Calculations with PBEsol in VASP 6.6.1 were used to locate the strain along [001] under uniaxial stress at which the minimum optical phonon frequency of TiNiSi (half-Heusler) came to 294.98 cm⁻¹, within 0.60 cm⁻¹. Only the settings -1.2, 0, +1.2 and +2.4 % were available for the calculations.

The first run, at 0 %, gave 305.48 cm⁻¹.

The value so far was too high, so a second calculation was performed at +2.4 % to determine the direction. This gave 295.33 cm⁻¹. The target of 294.98 cm⁻¹ was thus met within the tolerance, and no further runs were made.